## Band gap of MgZnO2 (R3m) as a function of share of Mg replaced by Cd

To find the share of Mg replaced by Cd that gives MgZnO2 (R3m) a band gap of 1.642 eV (within 0.080 eV), we ran a series of PBEsol calculations in the unnamed code. Keep in mind that the calculations are available at 0, 33.3, 66.7 and 100 % and at no other settings.

The first run, at 33.3 %, gives 1.062 eV. The value is below the target. With only one point we cannot tell the direction, so we try 0 %, which gives 1.608 eV. That meets the target within the tolerance, which ends the search after two runs.